The question is which of 11 crystals that contain indium has a bulk modulus of 72.3 GPa to within 7.0 GPa. The bulk modulus is obtained candidate by candidate from LDA calculations in CP2K.

For reference, the table lists the mean nearest-neighbour distance of each candidate, taken from earlier calculations.

```
candidate	structure	mean nearest-neighbour distance (Å)
In2CuBiSe2	I-4m2	2.5651
AlIn3N4	Pm-3m	2.2598
InSe	P6_3/mmc	2.6280
Al2GaIn3P6	P3m1	2.4089
InTlN2	Cm	2.1680
GaInSe2	R3m	2.5385
AlGaInSb3	P3m1	2.6579
InSb	rock salt	2.9991
ScGa2InO6	P-3m1	1.9674
InN	wurtzite	2.1470
InS	rock salt	2.7694
```

Among crystals that contain indium, a larger mean nearest-neighbour distance has mostly gone together with a lower bulk modulus in earlier results. This trend, which we apply only within crystals that contain indium, guides our choice.

Beginning with InSe, we find a bulk modulus of 29.0 GPa. As this falls short, the next choice is Al2GaIn3P6, whose mean nearest-neighbour distance of 2.4089 Å is smaller, and its result is 78.6 GPa. This is the crystal we were looking for, so the search ends here after two runs.